Our target is a volume per atom of 12.203 Å³, with a tolerance of 0.400 Å³. The candidates are 10 crystals of space group C2/m. We compute their volumes per atom one by one with LDA in Quantum ESPRESSO.

The following table lists the mean atomic mass of each candidate, which is known beforehand.

| candidate | mean atomic mass (u) |
|---|---|
| Sc4ZnPt | 73.4 |
| CoNi2Pd3 | 82.6 |
| W6C5 | 105.7 |
| Ti4ZnPt | 75.3 |
| Zr4ZnPt | 104.2 |
| TaMo5N6 | 62.1 |
| ZrHf3O8 | 62.9 |
| TiRu3O8 | 39.9 |
| Al2O3 | 20.4 |
| Hf4ZnPt | 162.4 |

Earlier results for crystals of space group C2/m show a trend. Those with a higher mean atomic mass mostly have a larger volume per atom. We use this to guide the choice.

1. Step 1: calculate Ti4ZnPt. The result is 15.046 Å³.
2. The last result lies above the target. We pick TiRu3O8, since its mean atomic mass of 39.9 u is lower. Its result is 10.137 Å³.
3. A linear estimate from the last two results suggests a mean atomic mass of about 54.8 u. Among those left, TaMo5N6 is nearest, at 62.1 u. Its result is 9.750 Å³.
4. This is unexpected. The result for TaMo5N6 is further from the target, although its mean atomic mass pointed the other way. Other factors besides the mean atomic mass must matter. We carry on. We are below the target. We therefore move to a higher mean atomic mass. The candidate Sc4ZnPt has 73.4 u and gives 19.192 Å³.
5. A straight line through the last two results puts the target at a mean atomic mass of about 65.0 u. Of the remaining crystals, ZrHf3O8 comes nearest, with 62.9 u. It gives 12.245 Å³.

The value matches the target within the tolerance. This crystal is the one sought, found after five runs.